# Li2HCl (R-3m): finding the thickness of a film with (11-20) faces that gives a chosen band gap

We seek the thickness of a film with (11-20) faces at which the band gap of Li2HCl (R-3m) comes to 3.45 eV, within 0.02 eV. Each run is a calculation with PBEsol in the unnamed plane-wave code. The settings open to calculation are 5, 8.3, 11.6 and 15 Å.

We begin at 5 Å. The result is 3.26 eV. With the first run at the edge of the range and its value too low, one side of the range is closed. The next run is at 11.6 Å. Its value is 3.59 eV. The target lies between the results at 5 Å and 11.6 Å. The next run is therefore at 8.3 Å, between the two, and gives 3.44 eV. This lies within the tolerance. The search ends here.